The share of Nb replaced by V is sought at which Nb6CoRh (Pm-3) has a density of 7.579 g/cm³ within 0.070 g/cm³. Each run is an r2SCAN calculation in the unnamed plane-wave code. The choice of setting is restricted to 0, 16.7, 50, 83.3 and 100 %.

The first run, at 0 %, gives 8.982 g/cm³. The first run used an extreme setting and gave a value that is too high, which leaves settings on one side only. The next is 16.7 %, giving 8.771 g/cm³. Moving further in the same direction, a run at 83.3 % gives 7.820 g/cm³. The last step went the right way but not far enough, so the next run is at 100 %, further on. It gives 7.546 g/cm³. The target 7.579 g/cm³ is met within the tolerance, which ends the search after four runs. Interpolated between runs, 7.579 g/cm³ corresponds to about 98.0 %.